The pressure that gives LiCu2Si (Heusler) a chosen longitudinal speed of sound

The task is to find the pressure that brings the longitudinal speed of sound of LiCu2Si (Heusler) to 6.255 km/s, within 0.050 km/s. Each run uses PBEsol in Quantum ESPRESSO. Only the settings 0, 5, 10, 15 and 20 GPa are available for this search.

A first run at 0 GPa returns 5.921 km/s. The opening run takes the outermost setting and falls short of the target. No setting lies further out, so the next candidate is 10 GPa. It gives 6.516 km/s. The last two runs, joined by a straight line, point to about 5.6 GPa. The search takes 5 GPa, the nearest available, and obtains 6.230 km/s. The value falls within the tolerance of the target, which ends the search.

The runs above are summarized in the next table, in the order in which they took place.

```json
[
  {"pressure (GPa)": 0, "longitudinal speed of sound (km/s)": 5.921},
  {"pressure (GPa)": 10, "longitudinal speed of sound (km/s)": 6.516},
  {"pressure (GPa)": 5, "longitudinal speed of sound (km/s)": 6.230}
]
```